Calculations with MACE-MPA-0 in MACE were used to find the biaxial strain in the (001) plane that brings the volume per atom of Ni5Au2 (C2/m) to 12.594 Å³ within 0.020 Å³. Calculations are available only at -3, -2, -1 and 0 %.

The first run, at 0 %, gives 12.911 Å³. The value obtained so far is too high, and stretching a crystal usually gives it more volume. The search therefore moved to −1 %, where the result is 12.797 Å³. A linear estimate based on the last two runs gives about −2.8 %. Of the available settings, −3 % is closest. It yields 12.597 Å³. This meets the target within the tolerance, so the search terminates.

The complete set of runs, in the order performed, is given in the following table.

| strain (%) | volume per atom (Å³) |
|---|---|
| 0 | 12.911 |
| −1 | 12.797 |
| −3 | 12.597 |